**Searching crystals that contain arsenic for a chosen Young's modulus**

There are 11 crystals that contain arsenic to choose from, and the one wanted has a Young's modulus of 59.7 GPa, to within 5.0 GPa. Its Young's modulus is found by calculations with SevenNet-l3i5 in SevenNet, done for one candidate after another.

From previous calculations, the volume per atom is known for all of the candidates. These values are collected in the table.

| candidate | volume per atom (Å³) |
|---|---|
| MgSnAs2 (R3m) | 28.55 |
| AlGa4SbAsP3 (Cm) | 22.93 |
| Al3Ga3SbAs5 (P3m1) | 24.83 |
| Al2GaInSb2As2 (Pm) | 28.23 |
| MgSiAs2 (I-42d) | 24.10 |
| Al2In3As3P2 (Cm) | 25.91 |
| CdSnAs2 (P-4m2) | 29.57 |
| Mn3Fe2RuAs3 (Amm2) | 13.58 |
| NbAsO4 (Cmmm) | 12.40 |
| BaMnCoAs2 (I-4m2) | 20.62 |
| Al2Ga2InAs5 (Imm2) | 24.91 |

Among crystals that contain arsenic, the Young's modulus has mostly been found to decrease as the volume per atom becomes larger in earlier results, so this helped decide which candidate to try next.

Al2Ga2InAs5 is calculated first, with a result of 75.2 GPa. The result lies above the target, so Al2In3As3P2 is tried next, as its volume per atom is larger (25.91 Å³). It gives 78.9 GPa. Against the rule of thumb, Al2In3As3P2 gives a value further from the target. So the volume per atom is only a rough guide, and more candidates are tried. Since the result is above the target, a crystal with a larger volume per atom is chosen next. This is Al2GaInSb2As2, whose volume per atom is 28.23 Å³, and it gives 56.8 GPa. With 56.8 GPa, Al2GaInSb2As2 is close enough to 59.7 GPa, and the search ends after three runs.